At which share of Cl replaced by Br does the longitudinal speed of sound of LiCl (rock salt) reach 4.52 km/s, within 0.09 km/s? We answer this with PET-MAD-S 1.6 calculations in UPET. Calculations can be done at 0, 25, 50, 75 and 100 % only.

First run: 25 %, giving 4.99 km/s.
The value is too high, and the direction is not yet known. A run at 75 % gives 4.14 km/s.
From a straight line through the last two points, the target lies at about 53 %. The run at 50 % gives 4.51 km/s.
That is close enough to 4.52 km/s. No further runs are needed.